In this search, the setting that changes is the biaxial strain in the (001) plane, and the goal is a minimum direct gap of 4.835 eV for Si2GeN4 (Pm), within 0.020 eV. All runs use HSE06@PBE in GPAW 26.7.0. The atomic positions and cell shapes come from an earlier relaxation with PBE, a different method from the one used for the values themselves. The calculations can only be carried out at a fixed set of settings, namely 0, +1, +2 and +3 %.

The search opens at 0 %, with a result of 5.084 eV.

The first run already used a setting at one end of the available range, and its result came out too high. That leaves only settings on one side to try, so the next run uses +2 %. It gives 4.833 eV.

This result is within the tolerance, which brings the search to an end.